Choosing the thickness of a film with (11-20) faces that gives CoRu (R-3m) a wanted maximum atomic spin moment

We look for the thickness of a film with (11-20) faces at which CoRu (R-3m) has a maximum atomic spin moment of 1.408 μB. A deviation of up to 0.005 μB is accepted. The calculations use LDA in SIESTA. The geometries come from an earlier relaxation with PBEsol, a separate method. The only settings that can be computed are 5.2, 6.4, 7.7 and 9 Å.

We begin with a run at 9 Å. This gives 1.309 μB. The first run was made at a setting at one end of the range, and its value was too low, so only settings on one side remain. The next run therefore uses 7.7 Å, which gives 1.319 μB. The last step moved toward the target but fell short. So the next setting is 6.4 Å, further along. The result is 1.352 μB. The direction was right, but the step was too short. We go further, to 5.2 Å. This gives 1.407 μB. This value is close enough to 1.408 μB. The search ends after four runs.